## A target elastic constant C12 among crystals of space group P-6m2

This part records a search among 9 crystals of space group P-6m2 for an elastic constant C12 of 145.6 GPa, within 6.0 GPa. Each candidate was calculated on its own with PET-OMat-S in UPET 0.3.1. Each candidate's mean nearest-neighbour distance is known from earlier calculations and is given in the following table.

| candidate | mean nearest-neighbour distance (Å) |
|---|---|
| Al2Ga2Ni7 | 2.371 |
| Sr2AgAuP2 | 2.793 |
| Mn3GaFe3Bi | 2.546 |
| Y2MgTiS6 | 2.512 |
| Sr2AgPtAs2 | 2.811 |
| NiAg3 | 2.735 |
| Na6GeS | 2.954 |
| TaW4N5 | 2.206 |
| Ta2W3CN4 | 2.192 |

Among crystals of space group P-6m2, the earlier calculations mostly pair a larger mean nearest-neighbour distance with a lower elastic constant C12. I applied this rule only to crystals of space group P-6m2 when choosing the next candidate.

For the first candidate, TaW4N5, I obtained 202.7 GPa. Too high. I picked Y2MgTiS6 next, with a larger mean nearest-neighbour distance of 2.512 Å, and obtained 63.5 GPa. From a linear estimate through the last two results, the target lies near a mean nearest-neighbour distance of 2.332 Å. The closest remaining candidate is Al2Ga2Ni7, at 2.371 Å. It gave 146.9 GPa. The value is close enough to 145.6 GPa, so this crystal is the one I wanted, found after three runs.